Among 12 crystals that contain hafnium, the search is for a crystal with a density of states near the Fermi level of 0.173 states/eV per atom, within 0.040 states/eV per atom, and the candidates are taken one by one and calculated with LDA (VWN) using FLEUR. The geometries were not relaxed anew here, but taken from an earlier relaxation with PBEsol. The search can draw on the mean atomic mass, known for every candidate and set out in the table below.

| candidate | structure | mean atomic mass (u) |
|---|---|---|
| HfInCu2 | Heusler | 105.10 |
| Zr3Hf | Cu3Au type | 113.04 |
| Hf4WC5 | R-3m | 95.79 |
| Zr2HfCN2 | P3m1 | 66.83 |
| CeHfN2 | P4/mmm | 86.66 |
| Zr2HfTi2N5 | R-3m | 52.67 |
| ScHfGaAu | F-43m | 122.53 |
| HfTiCN | P3m1 | 63.09 |
| HfTiSi2 | Pmc2_1 | 70.63 |
| HfH2 | I4/mmm | 60.17 |
| CsHfSb | P4/nmm | 144.39 |
| HfSb | CsCl type | 150.12 |

The choice of candidates is guided by earlier results for crystals that contain hafnium, in which the density of states near the Fermi level is mostly higher where the mean atomic mass is higher.

The first candidate is Zr2HfCN2, and its density of states near the Fermi level is calculated to be 0.287 states/eV per atom. Because the value exceeds the target, HfH2 is tried next, since its mean atomic mass of 60.17 u is lower. It returns 0.169 states/eV per atom. This crystal is therefore the one that was sought, and the search ends here.